# Searching among crystals that contain nickel for a given maximum atomic spin moment

Which of 14 crystals that contain nickel has a maximum atomic spin moment of 3.333 μB, give or take 0.100 μB? To answer this, we calculate the maximum atomic spin moment of one candidate after another, using optB86b-vdW in VASP. The table below lists the density of states near the Fermi level of every candidate, taken from earlier calculations.

```
candidate           DOS within 0.2 eV of the Fermi level (states/eV per atom)
Ni3Pt (Cu3Au type)                                                      1.652
FeNiPt2 (P4/mmm)                                                        0.905
MnNiPdPt (Pmmm)                                                         0.942
MnFeNi6 (P4/mmm)                                                        0.760
MnNi4Ge3 (Im-3m)                                                        0.619
Zr2FeNi3 (R-3m)                                                         1.128
CoNiPdPt (Pmmm)                                                         1.413
Co2Ni (P4/nmm)                                                          1.120
FeNi (CsCl type)                                                        1.577
Fe2Ni (Cmme)                                                            1.088
FeNiPt (P3m1)                                                           0.895
MnNi2Si (Heusler)                                                       0.696
CrFeNiCu (P4mm)                                                         1.032
Co2NiSn (P4/mmm)                                                        1.348
```

Earlier results for crystals that contain nickel show that those with a higher density of states near the Fermi level mostly have a smaller maximum atomic spin moment, and we use this to guide the choice of candidates. The calculation for CrFeNiCu, our first candidate, yields 2.278 μB. That falls short of the target, so we move to MnNi2Si, which has a lower density of states near the Fermi level of 0.696 states/eV per atom. The calculation gives 3.213 μB. A straight line through the last two results puts the target at a density of states near the Fermi level of about 0.653 states/eV per atom. Nearest remaining: MnNi4Ge3 (0.619 states/eV per atom), which gives 3.349 μB. This is the crystal we wanted, found after three runs.